## Searching crystals of space group P4/m for a given elastic constant C33

Here the question is which of 10 crystals of space group P4/m has an elastic constant C33 of 189.9 GPa, within 10.0 GPa. To answer it, I calculate the elastic constant C33 with PET-MAD-S 1.6 in UPET, one crystal at a time. The table shows the mean nearest-neighbour distance of the candidates, taken from earlier calculations.

```
candidate  mean nearest-neighbour distance (Å)
Li2WGeO6                                1.9728
Li2HfWO6                                2.0151
Na2CuSbI6                               2.9992
Ta2Ga3                                  2.6357
Li2WPbO6                                2.0183
Li2WSiO6                                1.9082
MgTi11Si8                               2.5007
LuYP4C4                                 1.9079
Li2TiWO6                                1.9852
LuYAl4C4                                2.0807
```

I choose the next candidate using a trend from earlier results: in crystals of space group P4/m, a larger mean nearest-neighbour distance mostly comes with a lower elastic constant C33.

For Li2WGeO6, the first crystal I calculate, the result is 449.5 GPa. Since the value is too high, I choose a crystal with a larger mean nearest-neighbour distance, namely MgTi11Si8 at 2.5007 Å. Its result is 187.4 GPa. This candidate is the one I wanted, found after two runs.